Finding the biaxial strain in the (0001) plane that gives ZnS (P6_3mc) its wanted density

The aim is to find the biaxial strain in the (0001) plane at which ZnS (P6_3mc) attains a density of 3.93 g/cm³, to within 0.01 g/cm³. Calculations with Stillinger-Weber in LAMMPS 22 Jul 2025 provide the answer. We restrict the runs to 0, +1.5, +3 and +4.5 %, and no intermediate settings are computed.

At +3 %, the first calculation yields 3.99 g/cm³. The value so far is too high. Since stretching a crystal usually lowers its density, the search moves to +4.5 %, which gives 3.94 g/cm³. This meets the target of 3.93 g/cm³ within the tolerance, so no further runs are needed.